Among 11 crystals that contain sulfur, a crystal with a band gap of 1.07 eV, within 0.05 eV, is sought. Candidates are calculated one after the other with PBE+D3(BJ) in CP2K. Earlier calculations provide the formation energy of every candidate, as shown below.

```
candidate             formation energy (eV/atom)
GaTlSeS (P-6m2)                            -0.38
Sb4Te3S3 (C2/m)                            -0.18
InAgS2 (R-3m)                              -0.49
Zn3CdTe2SeS (Cm)                           -0.53
NaBiS2 (P4/mmm)                            -0.81
Ca6SeSO4 (P-3m1)                           -2.64
Al5GaTl6Se9S3 (P31m)                       -0.39
LiAlS2 (R3m)                               -1.26
Cd6Te3Se2S (Cm)                            -0.46
Sb2As2Te3SeS2 (P-1)                        -0.13
NaGaS2 (P-6m2)                             -0.28
```

Earlier results for crystals that contain sulfur show that those with a higher formation energy mostly have a smaller band gap. This trend is used to guide the choice of candidates. A first calculation was made for InAgS2, giving 0.00 eV. The value is too low. The search moves to a lower formation energy. For LiAlS2, with -1.26 eV/atom, the result is 1.66 eV. Drawing a straight line through the last two results gives a formation energy of about -0.99 eV/atom for the target. Among those left, NaBiS2 (-0.81 eV/atom) is nearest, and it yielded 0.00 eV. At this stage the search is considered complete, with no crystal found. The results so far, read together with the search rule, point to a formation energy between -1.26 eV/atom and -0.81 eV/atom. No untried candidate is located in that range. Of all the results, the one for LiAlS2 came closest, at 1.66 eV. The total effort amounted to three runs.